This page follows a search among 11 crystals that contain selenium for a density of 5.23 g/cm³, within 0.10 g/cm³. Each candidate gets its own PBE+D3 calculation in SIESTA. The following table gives the mean atomic mass, known in advance, for each candidate.

```
candidate    structure  mean atomic mass (u)
Sb4SeS3I4           Pm                  97.5
In8Te3Se3S2         Pm                 100.1
In3Sb3Te8Se         Cm                 120.6
Ga8Te3Se3S2         Pm                  77.6
Sb4Se3SI4           Pm                 105.3
HgPbSe2           P3m1                 141.4
Ga4Se3S           P3m1                  68.5
Ga2SeS           P-6m2                  62.6
Al8Te3Se3S2         Pm                  56.2
Hg7Se2S5         I-4m2                 123.0
Zn3Cd4Te6Se         Cm                 106.5
```

The choice of candidates follows earlier results for crystals that contain selenium, in which those with a higher mean atomic mass mostly show a higher density.

We begin with HgPbSe2 and obtain a density of 6.93 g/cm³. The result is too high. Next comes In8Te3Se3S2, whose mean atomic mass is lower at 100.1 u, and it yields 5.17 g/cm³. This crystal matches the target of 5.23 g/cm³, and the search ends.